Biaxial strain in the (100) plane required for a target density in Ni3PdSi3Ge (Pm)

Sought: the biaxial strain in the (100) plane that gives Ni3PdSi3Ge (Pm) a density of 7.099 g/cm³ ± 0.010 g/cm³. Method: r2SCAN. Program: VASP. Calculations are available only at -1, 0, +1 and +2 %.

Starting at 0 %, the value obtained is 7.016 g/cm³.

The result is too low. The next setting, -1 %, was taken on the side indicated by the fact that stretching a crystal usually lowers its density. It gave 7.097 g/cm³.

This is within the tolerance of the target, and the search ends.